### Searching crystals that contain magnesium for a target longitudinal speed of sound

Which of 12 crystals that contain magnesium has a longitudinal speed of sound of 7.456 km/s, within 0.200 km/s? The longitudinal speed of sound is calculated for one candidate at a time with MACE-MPA-0+D3(BJ) in MACE. The search is guided by the mean atomic mass, which is known for each candidate and listed here.

| candidate | structure | mean atomic mass (u) |
|---|---|---|
| Mg4ZrSnO8 | P2/m | 31.1 |
| Mg4TiSiO8 | F-43m | 21.5 |
| BaNa2MgPNO8 | P3 | 27.2 |
| Mg3Be2O5 | Imm2 | 17.1 |
| MgHfTiO5 | Amm2 | 41.3 |
| Mg2SnTe3 | Immm | 91.7 |
| MgZnHgTe3 | Cm | 112.2 |
| Mg4GeSnO8 | P2/m | 29.8 |
| Mg3Zn2CdO6 | Cm | 34.3 |
| MgTiO3 | cubic perovskite | 24.0 |
| MgTiO3 | C2/m | 24.0 |
| Mg2Zn4GaIn3O12 | Pm | 41.7 |

For crystals that contain magnesium, earlier results indicate that the longitudinal speed of sound is mostly lower where the mean atomic mass is higher. The search uses this to decide which candidate to try.

1. Starting with Mg2Zn4GaIn3O12, the calculated longitudinal speed of sound is 5.636 km/s.
2. The last result falls short of the target, so Mg3Be2O5 is calculated next, with a lower mean atomic mass of 17.1 u. It gives 8.206 km/s.
3. Since the value is too high, a candidate with a higher mean atomic mass is chosen next. This is Mg4GeSnO8, whose mean atomic mass is 29.8 u, and its result is 7.527 km/s.

With this result inside the tolerance, the crystal is identified, and the workflow stops after three runs.